# Al8Cu3Pt (C222) and the biaxial strain in the (001) plane needed for a target density

We look for the biaxial strain in the (001) plane that brings the density of Al8Cu3Pt (C222) to 5.46 g/cm³, within 0.01 g/cm³, using PET-OMat-S calculations in UPET. We can compute the crystal only at -1.5, -0.75, 0, +0.75 and +1.5 %.

We start at 0 % and obtain 5.42 g/cm³. The value so far is too low. Since stretching a crystal usually lowers its density, the next run moves to -1.5 %, which gives 5.50 g/cm³. A straight line through the last two runs reaches the target at about -0.75 %. The nearest available setting is -0.75 %, and it gives 5.46 g/cm³. This one is within the tolerance, and the search finishes.